At which uniaxial strain along x does the pressure of Be (hcp) reach -2.4 GPa, within 0.2 GPa? PBEsol calculations in the unnamed plane-wave code are used to find out. Runs are restricted to -3, -2.5, -2, -1.5, -1, -0.5, +0.5, +1, +1.5, +2, +2.5 and +3 %, with no intermediate settings possible.

We start at -2.5 % and obtain 3.2 GPa. The search moves to -2 %, because the value is too high and stretching a crystal lowers the pressure in it. The result there is 2.5 GPa.

A straight line through the last two runs reaches the target at about +1.50 %. The nearest available setting is +1.5 %, which gives -1.7 GPa. A straight line through the last two results puts the target near +2.08 %. We run the nearest available setting, +2 %, and get -2.3 GPa. This is within the tolerance, so the search ends after four runs.

Below is a list of all runs, from first to last.

```
strain (%)  pressure (GPa)
-2.5                   3.2
-2                     2.5
1.5                   -1.7
2                     -2.3
```